# Picking a crystal from crystals of space group P4/nbm by its lattice parameter a

Which of 14 crystals of space group P4/nbm has a lattice parameter a of 5.1833 Å, within 0.0600 Å? To find out, the lattice parameter a is calculated with MACE-MPA-0 in MACE 0.3.16, one candidate at a time.

The mean atomic mass of all candidates is already available and is shown below.

```
candidate  mean atomic mass (u)
SrHf2PbO6                 74.78
NiBi4                    178.92
CsErS4                    71.40
PtSn4                    133.98
ZrTiO4                    33.85
PtSi4                     61.48
PtBi4                    206.20
LaAl6                     42.97
AuBi4                    206.58
PtGe4                     97.12
LaScAl2O6                 33.38
LaLuAl2O6                 46.38
GeCO4                     24.77
ZrNbO4                    41.35
```

Past results for crystals of space group P4/nbm suggest that a higher mean atomic mass mostly comes with a larger lattice parameter a. The search leans on that tendency when picking candidates.

First in line is GeCO4, with a calculated lattice parameter a of 4.9794 Å. That is too low, so the next candidate should have a higher mean atomic mass: LaLuAl2O6, with 46.38 u. It gives 5.2911 Å. Joining the last two results with a straight line points to a mean atomic mass of about 38.91 u. Among those still untried, ZrNbO4 (41.35 u) is nearest, and its result is 5.1827 Å. That falls inside the tolerance, so this is the crystal the search set out to find.